Using EAM in LAMMPS 22 Jul 2025, we calculate the Debye temperature of one candidate after another from 12 crystals of space group R-3m until one comes within 9 K of 444 K. Previous calculations provide the volume per atom of each candidate, and the table below gathers them together.

```
candidate	volume per atom (Å³)
Ni5Cu3	11.220
ZrTa	20.605
AgPt	15.311
Fe2Ni5	10.898
Fe6CoPt	11.545
FePd	13.280
Co3NiPd4	13.206
Ag4Pt	16.270
CoNi3Pd4	13.202
Zr2FeCu3	13.967
Cu4Pt	12.246
Cu6Au	12.833
```

Earlier results for crystals of space group R-3m show that those with a larger volume per atom mostly have a lower Debye temperature. This guides the choice of the next candidate.

1. Starting with Cu6Au, we obtain a Debye temperature of 222 K.
2. Since the value falls short of the target, the next candidate should have a smaller volume per atom. This is Ni5Cu3, at 11.220 Å³, which yields 441 K.

That matches the target, 444 K, and the search ends here.